Which of 11 crystals of space group Pm has a shear modulus of 33.03 GPa, within 4.00 GPa? We calculated the shear modulus one candidate at a time with PET-OMat-S in UPET. Earlier calculations give the volume per atom of each candidate, listed below.

```
candidate      volume per atom (Å³)
In2AsP                         28.0
Ca3AgAu2Sb2P                   23.3
Ni5Pd2PtSi8                    13.3
GePb3C2                        23.5
GaIn2SbAsP                     28.8
Y3Sc4AlN8                      12.5
HfTi7Si7Ge                     15.4
Nb3Ni3Si2GeSn                  15.9
Ta4NbWCN5                      11.6
Si5GeP2N6                      13.5
AlGa2In3Te4S4                  27.8
```

Since crystals of space group Pm with a larger volume per atom have mostly shown a lower shear modulus in earlier results, the candidates are chosen with this in mind.

A first calculation for In2AsP yields a shear modulus of 28.41 GPa. Too low, so a smaller volume per atom was needed next. GePb3C2, with a volume per atom of 23.5 Å³, yields 30.53 GPa. This is within the tolerance, so the crystal sought has been found after two runs.